Screening crystals of space group Imma for Debye temperature

The task is to find a crystal with a Debye temperature of 775 K, within 10 K, among 12 crystals of space group Imma. The Debye temperature of each candidate is computed separately with PET-OMat-S in UPET.

From earlier calculations, the candidates have the following volume per atom:

```
candidate  volume per atom (Å³)
ZnSnH6                   14.868
PdReS4                   19.936
ZnSiH6                   12.056
CoCu                     11.338
MgFePd                   15.914
CaTi2S4                  21.486
ScFeRh                   15.504
CeCoRu                   16.397
NbCoAg                   15.441
NbVC2                    10.312
ZnGeH6                   12.820
KPbP                     28.918
```

Among crystals of space group Imma, a larger volume per atom mostly goes with a lower Debye temperature, according to earlier results. The search uses this rule.

The first candidate is ZnSnH6. Its Debye temperature comes out as 351 K. The result is below target, so a smaller volume per atom is called for. NbVC2 has 10.312 Å³ and comes out at 772 K. This is the required crystal. The search took two runs.